At which number of layers does the energy above the bulk of PbSnS2 (Amm2) reach 0.528 J/m², within 0.007 J/m²? I answer this with rVV10 calculations in the unnamed plane-wave code. The settings I can compute are limited to 1, 2, 3 and 5 layers.

Starting at 5 layers, I get 0.664 J/m². My first run used the setting at one end of the range, and its result came out too high. That leaves only settings on one side, so I ran 3 layers next, which gives 0.614 J/m².

That moved toward the target without reaching it. The next run is further on, at 2 layers, and gives 0.581 J/m². Right direction, but too short a step. I continue to 1 layer and get 0.532 J/m². This meets the target within the tolerance, which ends the search after four runs.